Among 12 films with (11-20) faces, the workflow seeks one with an electron affinity within 0.04 eV of 4.12 eV, calculating the electron affinity with PBEsol+D3 in GPAW for one candidate at a time. All calculations use structures relaxed earlier with PBEsol. The band gap of every candidate is known from earlier calculations and is listed below.

| candidate | crystal structure | film | band gap (eV) |
|---|---|---|---|
| Al2InAsP2(11-20) | P3m1 | 10.0 Å | 0.922 |
| AlGaInAs3(11-20) | P3m1 | 4.1 Å | 1.656 |
| Bi2TeSe(11-20) | R-3m | 4.7 Å | 0.194 |
| Cd2HgTe2Se(11-20) | P3m1 | 9.0 Å | 1.060 |
| Ga3SbAsP(11-20) | P3m1 | 8.1 Å | 0.874 |
| BeO(11-20) | wurtzite | 8.1 Å | 6.702 |
| AlGaPN(11-20) | P3m1 | 3.5 Å | 2.502 |
| In2BAs3(11-20) | P3m1 | 6.0 Å | 0.343 |
| Cd2PI(11-20) | P3m1 | 4.3 Å | 2.252 |
| Ga3AsP2(11-20) | P3m1 | 3.9 Å | 1.714 |
| Al2PN(11-20) | P3m1 | 6.9 Å | 1.481 |
| Ga2InP3(11-20) | P3m1 | 7.9 Å | 1.215 |

For films with (11-20) faces, the electron affinity is mostly smaller where the band gap is larger, according to earlier results. The next candidate is chosen on this basis. The search starts with BeO(11-20), whose electron affinity comes out as 0.46 eV. To raise the result, Ga3SbAsP(11-20) is tried, with a smaller band gap of 0.874 eV. It gives 3.94 eV. From a straight line through the last two runs, the target lies near a band gap of 0.573 eV. In2BAs3(11-20) (0.343 eV) is nearest among the rest and gives 4.15 eV. The crystal therefore meets the target 4.12 eV, which completes the search.